# Crystals of three elements with a given shear modulus

This entry searches 13 crystals of three elements for a shear modulus of 125 GPa within 4 GPa. Each candidate is calculated in turn with rigid-ion Morse in LAMMPS 22 Jul 2025.

Earlier calculations give the volume per atom of each candidate, listed below.

```
candidate         structure  volume per atom (Å³)
SrTiO3               P4/mbm                12.072
ZrGeO4             I4_1/amd                11.814
CaZn5O6                  R3                12.414
Mg3ZnO4               P-43m                12.002
BaZrO3     cubic perovskite                14.778
SrCaO2               P4/nmm                15.317
ZrSnO4               P2_1/c                11.372
SnSiO4                 Pnc2                10.524
SnSiO4                 Pmma                22.393
BaSr4O5                Immm                17.768
LiAl5O8                Pmna                 8.562
SnSiO4              P-42_1m                10.079
GeSnO4                 Cmmm                10.636
```

Earlier results for crystals of three elements show that those with a larger volume per atom mostly have a lower shear modulus. This trend guides the choice of candidates, and it applies only to crystals of three elements.

1. The first candidate is BaSr4O5, with a shear modulus of 38 GPa.
2. Below target, so a smaller volume per atom is needed. SnSiO4 (P-42_1m), at 10.079 Å³, gives 122 GPa.

This crystal is the one sought, and the search ends after two runs.